Tuning the volume per atom of TiMo (Cmmm) by biaxial strain in the (001) plane

Task: find the biaxial strain in the (001) plane at which the volume per atom of TiMo (Cmmm) reaches 15.57 Å³, within 0.01 Å³. Calculations with AM05 in SIESTA 5.4.2. Runs are available only at -1, -0.5, 0, +0.5 and +1 %.

At +1 %: 15.64 Å³.

The result is too high, and stretching a crystal usually gives it more volume. That points to +0.5 %, which was run next and gives 15.57 Å³.

At +0.5 %: 15.57 Å³. Meets 15.57 Å³. Search closed after two runs.